# Setting the lattice parameter a of V (bcc) by varying the share of V replaced by Cr

The lattice parameter a of V (bcc) depends on the share of V replaced by Cr. Runs with PBEsol in Quantum ESPRESSO are used to find where it comes to 2.92 Å, within 0.01 Å. Runs can only be done at 0, 25, 50, 75 and 100 %. Nothing in between is available.

A first run at 75 % gives a value of 2.84 Å. With the value too low and no trend from one run, the next calculation at 100 % gives 2.81 Å. A straight line through the two latest runs crosses the target at about 8 %. The run at 0 %, nearest to this, gives 2.96 Å. The linear estimate from the last two runs puts the target near 27 %. We run at 25 %, the closest setting, and obtain 2.92 Å. This meets the target: at 25 %, the value is 2.92 Å.